Among 12 crystals that contain zinc, one with a shear modulus of 63 GPa, within 1 GPa, was sought by calculating candidates in sequence with VASP and PBEsol.

Earlier calculations give the formation energy for every candidate, as shown below.

```
candidate,formation energy (eV/atom)
ZnCu2GeS4 (I-42m),-0.49
Ca3ZnS4 (Pm-3m),-1.70
TiZnO3 (C2/m),-2.39
ZnCdHg2S4 (Amm2),-0.42
MgZn2Te3 (P-3m1),-0.35
Mg2ZnHgTe3Se (Pm),-0.56
MgZnSe2 (Pmc2_1),-0.93
LiZnP (half-Heusler),-0.55
Zn2BeCd3S6 (P3m1),-0.68
MgZn8CdO10 (P3m1),-1.55
MgHf2ZnO6 (R3),-2.99
Zn6Se5S (P31m),-0.68
```

In earlier results for crystals that contain zinc, those with a higher formation energy mostly had a lower shear modulus. I relied on this when choosing the next candidate. I began with TiZnO3, which gave 42 GPa. As the result was below the target, the next candidate needed a lower formation energy. MgHf2ZnO6, with −2.99 eV/atom, gave 63 GPa. That places the crystal within the tolerance, and the search among the candidates ended there.